## Effective hole mass among crystals that contain phosphorus

This search looks for a crystal among 10 crystals that contain phosphorus whose effective hole mass comes to 0.196 mₑ, to within 0.009 mₑ. Each is calculated in turn with r2SCAN in VASP.

Band gap of the candidates, from earlier calculations:

| candidate | structure | band gap (eV) |
|---|---|---|
| Al4In2SbAs3P2 | Cm | 1.2 |
| B5P3N2 | R3m | 0.9 |
| Ga2BAs2P | Imm2 | 0.6 |
| Ga6SbAsP4 | C222 | 1.1 |
| Al3InP4 | P-4m2 | 1.9 |
| Ga4In2As5P | Cm | 0.6 |
| Al4Sb2AsP | Pm | 0.8 |
| GaIn4P5 | R3m | 0.9 |
| AlIn3Sb2P2 | C2 | 0.4 |
| Cs4ZnAsP | R3m | 1.1 |

The choice follows a trend seen before in crystals that contain phosphorus. A larger band gap there mostly means a larger effective hole mass.

First candidate: Al3InP4. Effective hole mass: 0.342 mₑ. This is too high, so a crystal with a smaller band gap comes next: Al4In2SbAs3P2, whose band gap is 1.2 eV. It gives 0.237 mₑ. Result too high. Next candidate Cs4ZnAsP, band gap 1.1 eV, smaller than before. Result 1.276 mₑ. Against expectation, Cs4ZnAsP lands further from the target. So band gap is not the only factor. Result too high. Next candidate AlIn3Sb2P2, band gap 0.4 eV, smaller than before. Result 0.123 mₑ. This lies below the target. A crystal with a larger band gap is tried next: Ga2BAs2P, at 0.6 eV. The result is 0.190 mₑ. That matches the target of 0.196 mₑ, so this crystal is the answer. Search closed after five runs.